Selection by band gap from crystals that contain oxygen

Among 14 crystals that contain oxygen, which one has a band gap of 0.8 eV to within 0.2 eV? I find out by calculating candidates one by one with PBEsol+D3(BJ), in GPAW 26.7.0. Before these calculations I relaxed the crystal structures with a different method, r2SCAN. Known beforehand is the mean atomic mass of each candidate. It is listed here.

| candidate | structure | mean atomic mass (u) |
|---|---|---|
| K2BaMgP2O8 | P-3m1 | 31 |
| Mg4SiSnO8 | F-43m | 27 |
| In2O3 | C2/m | 56 |
| SiO2 | P3_221 | 20 |
| MgZn3O4 | Pc | 36 |
| InCuO | P4_322 | 65 |
| ZnIn2SnO6 | R3 | 51 |
| TlCuO | P4_322 | 95 |
| Mg2GePbO4 | Cm | 49 |
| Al2O3 | R-3c | 20 |
| Ba4ZnCu2HgO8 | I4/mmm | 67 |
| Ca3SnO | Pm-3m | 51 |
| CuSn2O3 | Cmm2 | 58 |
| ZnCdSiGeO6 | R3 | 37 |

I choose candidates with the help of earlier results for crystals that contain oxygen: in these, the mean atomic mass and the band gap mostly move in opposite directions, so a higher mean atomic mass points to a smaller band gap.

The first candidate is Mg4SiSnO8, and its band gap comes out as 3.2 eV.

Too high. I therefore pick Mg2GePbO4, whose mean atomic mass is higher at 49 u, and obtain 1.5 eV.

Drawing a straight line through the two latest results, I expect the target at a mean atomic mass of roughly 58 u. Among those left, CuSn2O3, at 58 u, is nearest, and I obtain 0.0 eV.

Too low. I therefore pick ZnIn2SnO6, whose mean atomic mass is lower at 51 u, and obtain 1.2 eV.

Since the result lies above the target, I choose a candidate with a higher mean atomic mass. It is In2O3 (56 u), and the result is 0.7 eV.

With this result the crystal matches the target, and I stop.